Finding the biaxial strain in the (001) plane that gives BaAl4PbTe8 (P422) the mean nearest-neighbour distance we want

Suppose we want the mean nearest-neighbour distance of BaAl4PbTe8 (P422) to be 2.7878 Å, give or take 0.0010 Å. What biaxial strain in the (001) plane is needed? Calculations with SevenNet-l3i5, using SevenNet, will tell us. We are limited to a fixed set of settings here, namely -3, -1.5, 0, +1.5 and +3 %, so no other values can be chosen.

We begin at +3 %, which gives 2.7974 Å. At the moment the value is too high. It helps to recall that stretching a crystal usually moves its atoms apart. Following this, we choose +1.5 %, and the result is 2.7911 Å. The last step went the right way but not far enough, so we go further, to 0 %. This gives 2.7851 Å. The settings 0 % and +1.5 % are neighbours, and the target of 2.7878 Å lies between their results, but neither result is within the tolerance. The closest is 0 %, with 2.7851 Å. A straight line between the two results would reach the target at about +0.7 %.

The runs discussed above are collected in the table below, in the order in which they were carried out.

```
strain (%)	mean nearest-neighbour distance (Å)
3	2.7974
1.5	2.7911
0	2.7851
```